The question addressed here is which pressure gives CuPd (CsCl type) an electron mean free path at 300 K of 28.85 nm, to within 0.10 nm. Runs are carried out with PBEsol in the unnamed plane-wave code. The available runs are restricted to 0, 5, 10 and 20 GPa.

Run one is made at 0 GPa and gives 27.41 nm.
The first run was made at one end of the range of settings, and its value came out too low. Only settings on one side of it therefore remain, so 10 GPa was run next, giving 28.83 nm.
With this the target of 28.85 nm is met to within tolerance, and no further runs are needed.